We ask at which share of Pb replaced by Cd the lattice parameter a of PbS (rock salt) reaches 5.624 Å, within 0.040 Å, and answer with r2SCAN calculations in the unnamed code. Runs are available at 0, 16.7, 50, 83.3 and 100 % and at no other setting.

At 100 %, the first calculation yields 5.453 Å. The opening run at the edge of the range returns a value below the target. That leaves settings on one side only, and 50 % comes next, with a result of 5.726 Å.

A straight line through the last two runs reaches the target at about 69 %. The nearest available setting, 83.3 %, gives 5.541 Å. The search ends without a suitable setting. The target of 5.624 Å lies between the results for 50 % and 83.3 %, which are neighbours, but neither falls within the tolerance. The closest is 83.3 %, with 5.541 Å, and a straight line between the two results reaches the target at about 68 %.